Calculations with PBE+D3(BJ) in GPAW were used to determine at which biaxial strain in the (001) plane the strain normal to the plane of W2MoSe3S3 (Cm) comes to -0.45 %, within 0.09 %. Runs are available at -1.5, -0.75, +0.75 and +1.5 % and at no other settings, which means the setting in question can only be one of these.

Starting at -0.75 %, the calculation gives 0.44 %.

It is known that a crystal that is stretched in a plane usually gets thinner across it. With the current value too high, this pointed the search toward +1.5 %, and the run there gave -0.87 %.

From a straight line through the last two runs, the target should be reached at about +0.78 %. The next run is therefore made at +0.75 %, the nearest setting available, and gives -0.44 %.

That is close enough to -0.45 % to fall within the tolerance, and no further runs were needed.